## Selection from films with (010) faces that contain nitrogen on the basis of surface energy

This memo sets out a search among 12 films with (010) faces that contain nitrogen for a surface energy of 2.10 J/m² within 0.05 J/m², calculating one candidate at a time with PBE in GPAW. The mean nearest-neighbour distance of each candidate is known from earlier calculations and is listed below.

```
candidate     crystal structure    film  mean nearest-neighbour distance (Å)
Sc4InN5(010)               Immm   4.6 Å                                 2.17
HfTi2N3(010)               Immm   4.4 Å                                 2.11
ZnSiN2(010)              Pna2_1  15.8 Å                                 1.81
YAl3N4(010)                  Cm   6.6 Å                                 1.89
B5P3N2(010)                Imm2   7.4 Å                                 1.69
YScInN3(010)               Imm2   9.5 Å                                 2.27
Si2N2O(010)              Cmc2_1  11.1 Å                                 1.67
Sc2AlN3(010)               Immm   4.5 Å                                 2.09
Ge2N2O(010)              Cmc2_1   8.8 Å                                 1.80
AlB2N3(010)                  Cm   4.0 Å                                 1.55
Si2GeN4(010)             P2_1/m   4.5 Å                                 1.72
Ti2NbN3(010)               Immm   6.5 Å                                 2.07
```

In films with (010) faces that contain nitrogen, earlier calculations show the surface energy tending to be lower when the mean nearest-neighbour distance is larger. Candidates are chosen with this in mind. First candidate: Ge2N2O(010), giving a surface energy of 1.46 J/m². This is below the target, so a crystal with a smaller mean nearest-neighbour distance was chosen next: AlB2N3(010), whose mean nearest-neighbour distance is 1.55 Å. It gives 2.10 J/m². This is the crystal sought, and the search ends after two runs.